I search for the biaxial strain in the (0001) plane that brings the minimum direct gap of Al2GaN3 (P-3m1) to 2.263 eV ± 0.020 eV, calculating with LDA in CP2K. Structures had been relaxed with PBE prior to these runs. Runs are available at -1.2, 0, +1.2 and +2.4 % and at no other settings.

The first run, at 0 %, gives 2.373 eV. The value is above the target. To find the direction, I run a second point at -1.2 %, which gives 2.462 eV.

A straight line through the last two runs reaches the target at about +1.5 %. The nearest available setting is +1.2 %, which gives 2.263 eV. It matches the target of 2.263 eV within the tolerance. Search complete.

The table below lists every run described above, in the order I made them.

| strain (%) | minimum direct gap (eV) |
|---|---|
| 0 | 2.373 |
| -1.2 | 2.462 |
| 1.2 | 2.263 |